The aim is an electron affinity of 3.32 eV (within 0.04 eV) among 9 films that contain selenium. r2SCAN+D3(BJ) calculations in VASP 6.6.1 treat one candidate at a time. Before the present calculations, each structure was relaxed with PBEsol. As a starting point, the table below gives the band gap of each candidate from earlier calculations.

```
candidate         crystal structure    film  band gap (eV)
Cd2HgSeS2(11-20)               P3m1   8.4 Å           1.58
GaCuSe2(110)                  I-42d   7.9 Å           1.40
Hg2TeSe(010)                 Pmc2_1   7.7 Å           0.64
MgSe(10-10)                wurtzite  18.3 Å           3.20
CdSe(11-20)                wurtzite  10.8 Å           1.87
Sb4Te3Se3(010)                 C2/m   8.3 Å           0.83
ZnHg4Se5(11-20)                 R3m   6.4 Å           1.15
Zn5TeSe2S2(100)                Imm2   8.0 Å           2.00
ZnHgSe2(10-10)               P6_3mc  10.8 Å           0.81
```

For films that contain selenium, earlier results show that a larger band gap mostly goes with a smaller electron affinity. This trend guides the choice of the next candidate. First in line is CdSe(11-20), with an electron affinity of 4.18 eV. A larger band gap is needed, and MgSe(10-10) (3.20 eV) is calculated next, returning 3.31 eV. Since this agrees with the target of 3.32 eV, the search ends with this crystal.